### Finding a target density among crystals of space group Pmmm

Among 12 crystals of space group Pmmm, one is sought with a density of 5.572 g/cm³, within 0.500 g/cm³. Since each density must be calculated with PET-MAD-S 1.6 in UPET 0.3.1, the candidates are taken one by one. The table below lists the candidates together with their mean atomic mass, which is already known.

```
candidate,mean atomic mass (u)
Hg2Sn2Te3S,131.68
Na6SiTe,36.70
Ti2AlCu,46.57
HfTa3C4,96.17
CaZn2SbP,64.71
AgPtW3Mo3,142.79
HfWO4,71.05
CaLiAlP2,27.19
TiNbSiGe,60.37
AlIn3Sb3As,101.46
CsPbIF2,101.00
TiTa3C4,79.85
```

Since earlier results for crystals of space group Pmmm show that a higher mean atomic mass mostly comes with a higher density, the candidates are chosen with this in mind.

1. We begin with TiTa3C4, which gives 12.193 g/cm³.
2. Since the value lies above the target, CaLiAlP2 follows, with its lower mean atomic mass of 27.19 u. It yields 1.907 g/cm³.
3. A straight line through the last two results puts the target at a mean atomic mass of about 45.95 u. Of the remaining candidates, Ti2AlCu comes nearest (46.57 u), and it gives 5.201 g/cm³.

The result falls within the tolerance, and the search among the crystals stops here after three runs.